Calculations with SevenNet-l3i5, run in SevenNet, are used to find the biaxial strain in the (001) plane that gives MgZn3O4 (I-42m) a volume per atom of 12.25 Å³ within 0.01 Å³. The runs are restricted to the settings -1.5, 0, +1.5 and +3 %. Intermediate values cannot be computed.

Starting at 0 %, the result is 12.36 Å³.

As stretching a crystal usually gives it more volume, and the present result is too high, the setting -1.5 % lies on the appropriate side. Its run gives 12.25 Å³. The result lies within the tolerance of the target value, so the search is complete after two runs.